Strain along [001] under uniaxial stress as a control on the volume per atom of NbW6 (Fmmm)

At which strain along [001] under uniaxial stress does the volume per atom of NbW6 (Fmmm) reach 16.931 Å³, within 0.007 Å³? I answer this question with calculations using GFN1-xTB in tblite. The available data are limited to the settings -1, -0.5, 0, +0.5 and +1 %.

At 0 %, the starting point, the result is 16.918 Å³. The search has so far produced a value that is too low. As stretching a crystal usually gives it more volume, the setting to try next is +1 %. Its result is 16.988 Å³. The target thus lies between the results at 0 % and +1 %, so I tried +0.5 %, which lies between them. It gives 16.953 Å³. The closest I can get is 0 %, which gives 16.918 Å³. The target of 16.931 Å³ lies between the results for 0 % and +0.5 %, neighbouring settings with no other available setting between them, and neither is within the tolerance. Joining the two results by a straight line, I find the target at about +0.19 %.